Adjusting the share of Sr replaced by Ba to reach a target lattice parameter a in SrClF (P4/nmm)

I looked for the share of Sr replaced by Ba at which SrClF (P4/nmm) has a lattice parameter a of 4.211 Å, allowing 0.010 Å either way, using PBE in VASP. As it stands, we can compute results at 0, 25, 50, 75 and 100 % and at no other settings.

A first run at 100 % gave a value of 4.427 Å. With the extreme setting of the first run giving too high a result, every remaining candidate lay on a single side of it. Of these, 75 % was tried next, and the calculation returned 4.371 Å.

On a straight line through the two latest runs, the target falls at about 4 %. The run at 0 %, the closest available, gave 4.171 Å. A linear estimate based on the last two runs gives about 15 %, so I took the nearest available setting, 25 %. It gave 4.243 Å. Neither 0 % nor 25 % gives a result within the tolerance, although these two settings are neighbours and their results lie on either side of 4.211 Å. Of the two, 25 % comes closest with 4.243 Å. Interpolating linearly between them would put 4.211 Å at about 14 %.